# Finding the biaxial strain in its plane at which Sb2SeSI2 (single layer) has the desired electron affinity

Calculations with PBE+D3(BJ), run in ABINIT 10.8.3, are used to find the biaxial strain in its plane that gives Sb2SeSI2 (single layer) an electron affinity of 4.391 eV within 0.009 eV. Runs can be carried out at the following settings only: -3, -1.5, 0, +1.5 and +3 %.

At 0 %, the first calculation yields 4.342 eV. Since the result lies below the target and the direction is not yet known, a second run is made at +3 %, giving 4.465 eV. By a linear estimate from the last two runs, the target lies near +1.2 %. The closest available setting, +1.5 %, gives 4.391 eV. With 4.391 eV at +1.5 %, the target of 4.391 eV is met after three runs.